## Tuning the density of IrRu3 (Imm2) by biaxial strain in the (100) plane

Using SIESTA with PBE, we searched for the biaxial strain in the (100) plane that brought the density of IrRu3 (Imm2) to 14.420 g/cm³, within a tolerance of 0.030 g/cm³. Only the settings -1.6, -0.8, 0, +0.8 and +1.6 % were available for the calculations.

The first run, at -1.6 %, gave 15.060 g/cm³. Because stretching a crystal usually lowers its density and the last result was too high, the search proceeded to -0.8 %. This run gave 14.908 g/cm³. A straight line through the last two runs reached the target at about +1.77 %. The nearest available setting, +1.6 %, gave 14.423 g/cm³. With this value within the tolerance, the search ended.